### The mean nearest-neighbour distance of BiSCl (Pnma) as a function of pressure, with a search for a target value

For BiSCl (Pnma), I want the pressure that puts the mean nearest-neighbour distance at 2.7624 Å, within 0.0010 Å. The runs use PBE+D3 in CP2K 2026.2. My calculations cover 0, 1.5, 3 and 6 GPa and nothing else.

The run at 0 GPa comes first and gives 2.7398 Å. The first run uses the setting at one end of the range and gives a value that is too low. Only settings on one side remain, so 1.5 GPa comes next. It gives 2.7503 Å. A linear estimate gives about 3.2 GPa. The nearest setting to that is 3 GPa, where the result is 2.7569 Å. I move further in the same direction to 6 GPa, since the last step was not enough. This gives 2.7629 Å. This is within the tolerance, so I stopped after four runs.